At which share of Se replaced by Te does the mean nearest-neighbour distance of AlCuSeS (P-4) reach 2.4072 Å, within 0.0040 Å? Calculations with r2SCAN in VASP 6.6.1 are used to answer this. Calculations are available at 0, 25, 50, 75 and 100 % and at no other settings.

The first run, at 25 %, gives 2.3383 Å.

With only one value, and that one below the target, the direction of the next step is not yet known. A run at 75 % is therefore added, giving 2.3698 Å.

Moving the same way as before, but further, the next run at 100 % gives 2.4056 Å.

With this result inside the tolerance, the search stops here, having taken three runs.